Finding the strain along [0001] under uniaxial stress that gives MgZnSe2 (R3m) a set mean nearest-neighbour distance

Search over strain along [0001] under uniaxial stress for MgZnSe2 (R3m): the mean nearest-neighbour distance should come to 2.5102 Å within 0.0010 Å. Calculations: PBE, GPAW. Calculations can be done at -1.5, 0, +1.5 and +3 % only.

Starting at -1.5 %, the result is 2.5025 Å.

The value so far is too low. Since stretching a crystal usually moves its atoms apart, the next setting is 0 %, which gives 2.5099 Å. That is near enough to 2.5102 Å, so the search ends after two runs.